At which biaxial strain in the (001) plane does the strain normal to the plane of AlGaIn2N4 (Pc) attain -0.370 %, within a tolerance of 0.090 %? This question is addressed by PBEsol calculations in Quantum ESPRESSO 7.5. Calculations could be carried out only at -1.6, -0.8, +0.8 and +1.6 %.

An initial calculation at +1.6 % yields -0.849 %. The value obtained so far is too low. Since a crystal that is stretched in a plane usually gets thinner across it, the next run used +0.8 %, which gave -0.431 %. This falls within the tolerance, and the search is accordingly concluded.